Strain along [100] under uniaxial stress and the uniaxial stress of MnS2 (Pnnm)

The strain along [100] under uniaxial stress is sought at which the uniaxial stress of MnS2 (Pnnm) comes to 1.8 GPa, to within 0.4 GPa. Runs use AM05 with VASP 6.6.1. Calculations are available only at -1.5, -0.75, +0.75 and +1.5 %.

The first run, at -0.75 %, gives -1.9 GPa. The last result is too low. As more stretching needs more tensile stress, the next candidate is +0.75 %, whose run gives 1.9 GPa.

This value is close enough to 1.8 GPa, so no further runs are needed. Total: two runs. Exactly 1.8 GPa would lie at about +0.711 %, interpolated between the runs.